**Thickness of a hydrogen-capped film with (10-10) faces as a handle on the minimum direct gap of SiC (wurtzite)**

Which thickness of a hydrogen-capped film with (10-10) faces gives SiC (wurtzite) a minimum direct gap of 3.99 eV, within 0.03 eV? Calculations with r2SCAN in VASP 6.6.1 will tell us. The runs available to us cover 5.4, 8, 10.7 and 13.4 Å, and nothing in between.

First we try 8 Å, which gives 3.66 eV.

Lower than we want. A single run can't show the direction, so we take 10.7 Å next and get 3.50 eV.

That step went the wrong way, so we go to the other side, 5.4 Å, and get 4.00 eV.

Here the result is inside the tolerance, and the search is done after three runs.

To keep track, the table below lists every run in the order we made them.

| thickness (Å) | minimum direct gap (eV) |
|---|---|
| 8 | 3.66 |
| 10.7 | 3.50 |
| 5.4 | 4.00 |